ScHf3 (P6_3/mmc): the strain along [0001] under uniaxial stress required for a given volume per atom

It was to be found at which strain along [0001] under uniaxial stress the volume per atom of ScHf3 (P6_3/mmc) comes to 21.80 Å³, within 0.02 Å³. For this, calculations were run with PET-OMAD-S in UPET. Calculations are restricted to the settings -1.6, -0.8, 0, +0.8 and +1.6 %, and no others can be run.

The search was started at 0 %, where 21.83 Å³ was obtained. So far the value is too high. The next setting, -0.8 %, was picked on the side indicated by the fact that stretching a crystal usually gives it more volume, and it gave 21.74 Å³. The search ended without a suitable setting. The results for -0.8 % and 0 %, which are neighbours among the available settings, enclose the target of 21.80 Å³, yet both lie outside the tolerance. 0 % comes closest, at 21.83 Å³, and linear interpolation between the two gives about -0.27 % for the target.